At which biaxial strain in the (100) plane does the minimum direct gap of NbAlO4 (C2/m) reach 3.570 eV, within 0.010 eV? Calculations with PBE in Quantum ESPRESSO are used to answer this question. Within this study, a crystal can be computed at 0, +1.5, +3 and +4.5 % only.

The search begins at 0 %, where the result is 3.801 eV. Since the first run already used an extreme setting and its result came out too high, there was no choice about the direction of the next step. That step was +1.5 %, with a result of 3.706 eV.

A straight line through the previous two results meets the target at approximately +3.6 %. Running at the nearest available setting, +3 %, gives 3.629 eV. On a linear estimate from the last two runs, the target lies near +4.1 %. The nearest setting on offer is +4.5 %, with a result of 3.572 eV. That is close enough to the target of 3.570 eV, so the search stops after four runs.